### The biaxial strain in the (001) plane that gives Sr2Ti3PbO9 (P4/mmm) a chosen strain normal to the plane

For Sr2Ti3PbO9 (P4/mmm), the strain normal to the plane depends on biaxial strain in the (001) plane. The aim is a value of -0.60 %, within 0.07 %. The calculations are done with PET-MAD-S 1.6 in UPET. The settings at which a calculation may be performed are restricted to -1, -0.5, +0.5 and +1 %.

The search begins at -1 %. There the value is 0.70 %. So far the result was too high. It is known that a crystal that is stretched in a plane usually gets thinner across it. That pointed to -0.5 % as the next setting. The run gave 0.34 %. A linear estimate from the last two runs points to about +0.81 %. The run at +1 % is the nearest possible. Its value is -0.65 %. The value is close enough to the target. No further runs are needed.